Among 15 crystals of three elements, one with a bulk modulus of 47.60 GPa, within 4.00 GPa, is sought. Calculations use PET-MAD-S 1.6 in UPET, one candidate per run. Volume per atom for each candidate, from earlier calculations:

| candidate | structure | volume per atom (Å³) |
|---|---|---|
| Al3Cu3Ag | R3m | 14.2 |
| Pt2BiN3 | P2_1 | 15.6 |
| SrMg2Bi2 | P-3m1 | 32.4 |
| Ta3NbP4 | C2 | 15.8 |
| K4SnS4 | P-43m | 30.4 |
| TiGa6W | C2/m | 14.9 |
| Lu4Se3S | Pm-3m | 21.5 |
| Cu4I3Br | P-43m | 26.1 |
| CsKF2 | P4/mmm | 23.7 |
| Li3Zn2Bi2 | C2/m | 20.3 |
| Ba4SrAl9 | R3m | 27.3 |
| Zn4Te3Se | P-43m | 27.0 |
| Y5GaN6 | P3m1 | 16.3 |
| Sn3SeS2 | P-3m1 | 25.6 |
| Ga2BP3 | P3m1 | 17.2 |

Among crystals of three elements, volume per atom and bulk modulus mostly move in opposite directions in earlier results: a larger volume per atom goes with a lower bulk modulus. The search uses this.

The first candidate is TiGa6W, with a bulk modulus of 122.07 GPa.

The result is above the target, so the next candidate has a larger volume per atom: Cu4I3Br, at 26.1 Å³. It gives 47.15 GPa.

This is the crystal sought, and the search ends.